The aim was a volume per atom of 14.30 Å³ for Ni3Pt2Si3Ge2 (P3m1), within 0.06 Å³, by adjusting the pressure. All runs were PET-OMat-S calculations in UPET 0.3.1. We can run at 0, 3, 6 and 12 GPa, but not at anything in between or beyond those.

Starting at 3 GPa, I obtained 15.13 Å³. So far the value had come out too high. As pressure lowers the volume per atom, the sensible next step was 12 GPa, and that run gave 14.27 Å³. That falls within the tolerance, so no further runs were needed. Exactly 14.30 Å³ would, by interpolation between the runs, correspond to about 11.69 GPa.